The target is a density of 5.31 g/cm³, with a tolerance of 0.10 g/cm³. We compute candidates from 12 crystals that contain nitrogen one after the other, using PBEsol+D3 in GPAW.

For each candidate we already know the mean atomic mass, given below:

```
candidate	mean atomic mass (u)
GaN (wurtzite)	42
InN (zinc blende)	64
GaBN2 (P-4m2)	27
AlGaIn2N4 (Pm)	48
Ga4SbN3 (P-43m)	55
Al2PN (P-4m2)	25
AlGaInN3 (P3m1)	42
AlB3N4 (Amm2)	14
AlN (zinc blende)	20
Al5GaN6 (P3m1)	24
Ga3AlN4 (P3m1)	37
GaInN2 (Pmn2_1)	53
```

Earlier results for crystals that contain nitrogen show that those with a higher mean atomic mass mostly have a higher density. This guides the choice of the next candidate.

The search opens with AlGaInN3. Its density is 5.67 g/cm³. This is too high, so we take a crystal with a lower mean atomic mass next: GaBN2, whose mean atomic mass is 27 u. It gives 5.30 g/cm³. This crystal matches the target of 5.31 g/cm³, and the search stops after two runs.